### Looking through crystals that contain zinc for a target minimum direct gap

The goal here is to find, among 9 crystals that contain zinc, a crystal with a minimum direct gap of 1.196 eV, within 0.070 eV. Each candidate is calculated separately with PBE in VASP 6.6.1.

Earlier calculations give the formation energy for every candidate, as shown in the following table.

| candidate | formation energy (eV/atom) |
|---|---|
| Zn6TeCN2 (Pmn2_1) | 0.2648 |
| Mg3ZnO4 (I4/mmm) | −2.3753 |
| MgZn3S4 (Pmm2) | −0.9507 |
| Zn5TeSeS3 (Imm2) | −0.6793 |
| CaZnAsI (R3m) | −0.9570 |
| MgZn4SnO6 (P3m1) | −1.5306 |
| Zn5PbTe5Se (P3m1) | −0.4229 |
| ZnHgF4 (I4_1/amd) | −1.7380 |
| Mg2Zn3Te4S (Cm) | −0.6891 |

Earlier results for crystals that contain zinc show that those with a higher formation energy mostly have a smaller minimum direct gap. We use this to guide the choice of the next candidate. For Mg2Zn3Te4S, the first candidate, the calculated minimum direct gap is 1.490 eV. Too high. The next choice is Zn5PbTe5Se, with a higher formation energy of −0.4229 eV/atom, and it yields 0.207 eV. The linear estimate from the last two results is a formation energy of about −0.6281 eV/atom. The closest remaining candidate is Zn5TeSeS3, with −0.6793 eV/atom, and it yields 1.038 eV. After three runs, the search ends without a match. From the results so far and the rule that guided the search, the crystal we are looking for should have a formation energy between −0.6891 eV/atom and −0.6793 eV/atom. However, none of the untried candidates falls in that range. The closest result was that of Zn5TeSeS3, at 1.038 eV.